# Determination of the pressure that yields a prescribed lattice parameter a in W2TeO9 (Cmmm)

A sequence of runs with PET-OMAD-S in UPET 0.3.1 is carried out to identify the pressure at which the lattice parameter a of W2TeO9 (Cmmm) equals 7.41 Å within 0.01 Å. The settings considered here are restricted to 0, 2.5, 5 and 10 GPa.

The first run, at 5 GPa, yields 7.34 Å. It is known that pressure usually shortens the lattice parameters. With the current value too low, the calculation was therefore repeated at 0 GPa, which yielded 7.41 Å. This lies within the tolerance, and the search was concluded after two runs.